This search examines 12 films that contain zinc for an electron affinity of 3.463 eV, with a tolerance of 0.060 eV. Each candidate is calculated individually with PBE+D3, using SIESTA. The geometries were taken from an earlier relaxation with PBEsol. Values of the band gap from earlier calculations are listed below for all candidates.

```json
[
  {"candidate": "ZnGeN2(11-20)", "crystal structure": "R3m", "film": "6.4 Å", "band gap (eV)": 0.851},
  {"candidate": "MgZn3SeS3(010)", "crystal structure": "Cm", "film": "9.7 Å", "band gap (eV)": 2.897},
  {"candidate": "Zn2TeSe(11-20)", "crystal structure": "R3m", "film": "6.2 Å", "band gap (eV)": 1.963},
  {"candidate": "ZnSnO3(0001)", "crystal structure": "R-3", "film": "9.4 Å", "band gap (eV)": 2.251},
  {"candidate": "Li2ZnGeO4(010)", "crystal structure": "C2/m", "film": "5.8 Å", "band gap (eV)": 2.827},
  {"candidate": "Zn5Te4Se(100)", "crystal structure": "Imm2", "film": "4.2 Å", "band gap (eV)": 2.863},
  {"candidate": "ZnHgO2(11-20)", "crystal structure": "P3m1", "film": "8.3 Å", "band gap (eV)": 1.054},
  {"candidate": "Zn5Se2S3(11-20)", "crystal structure": "R3m", "film": "5.8 Å", "band gap (eV)": 2.811},
  {"candidate": "ZnHgTeSe(11-20)", "crystal structure": "P3m1", "film": "4.3 Å", "band gap (eV)": 2.363},
  {"candidate": "ZnCdNCl(11-20)", "crystal structure": "R3m", "film": "5.2 Å", "band gap (eV)": 1.020},
  {"candidate": "MgZn2Cd2Te5(010)", "crystal structure": "Imm2", "film": "8.9 Å", "band gap (eV)": 1.955},
  {"candidate": "MgZn3HgS5(11-20)", "crystal structure": "R3m", "film": "5.8 Å", "band gap (eV)": 2.419}
]
```

For films that contain zinc, earlier results indicate that the electron affinity is mostly smaller where the band gap is larger. This trend is used to choose the next candidate. For ZnHgO2(11-20), the first candidate, the electron affinity comes out as 4.834 eV. Since the result is too high, the search moves to a larger band gap. The candidate MgZn3HgS5(11-20), whose band gap is 2.419 eV, gives 3.443 eV. This crystal therefore meets the target of 3.463 eV, and the search concludes after two runs.